**Matching a set band gap among crystals of four elements**

Among 13 crystals of four elements, one with a band gap of 0.732 eV, within 0.100 eV, is sought. Each candidate gets its own PBE calculation in VASP. For guidance, the known mean atomic mass of all candidates:

| candidate | structure | mean atomic mass (u) |
|---|---|---|
| Fe2Co2NiPt | Amm2 | 81 |
| RbCd2AsTe | I-4m2 | 103 |
| MgIn4CdS8 | F-43m | 61 |
| Ca2ZrHfO6 | Fm-3m | 45 |
| Al6GaBSb8 | P-42m | 76 |
| Mg2ZnCd4S7 | R-3m | 56 |
| LaYGa2O6 | P4/mmm | 46 |
| AlInCu2S4 | I-4 | 50 |
| HfNbAlC | P-3m1 | 78 |
| Sc2GaIn3N6 | Cm | 49 |
| Ba2ZnReO6 | Fm-3m | 62 |
| ZnCu2SiSe4 | I-4 | 67 |
| Cd2AgAuSb2 | P-4m2 | 129 |

Guide for the choice: in earlier results for crystals of four elements, mean atomic mass and band gap mostly move in opposite directions, a higher mean atomic mass with a smaller band gap. The first candidate is Al6GaBSb8. Its band gap comes out as 0.185 eV. That is below the target, so the next candidate should have a lower mean atomic mass: Ba2ZnReO6, whose mean atomic mass is 62 u. It gives 0.000 eV. The result for Ba2ZnReO6 moved away from the target, against the rule of thumb, so the mean atomic mass is not all that counts. The search goes on. To raise the result, the next crystal has a lower mean atomic mass: LaYGa2O6, at 46 u. Its calculation gives 3.020 eV. A linear estimate from the last two results points to a mean atomic mass near 58 u. The closest remaining candidate is Mg2ZnCd4S7, at 56 u, which gives 0.463 eV. A straight line through the last two results puts the target at a mean atomic mass of about 55 u. Of those left, AlInCu2S4 comes nearest (50 u) and gives 0.702 eV. That matches the target of 0.732 eV within the tolerance. Search done after five runs.